We determine the strain along [001] under uniaxial stress at which HfNbO4 (P-4m2) has a mean nearest-neighbour distance of 2.0465 Å. The tolerance is 0.0008 Å. Calculations use PET-OMAD-S as implemented in UPET. Calculations are available only at 0, +1.2, +2.4 and +3.6 %.

The first run, at 0 %, gives 2.0524 Å.

A value that is too high results from the first, extreme setting. Only the settings on one side stay in play. +1.2 % follows and gives 2.0470 Å.

With this result inside the tolerance, the search stops.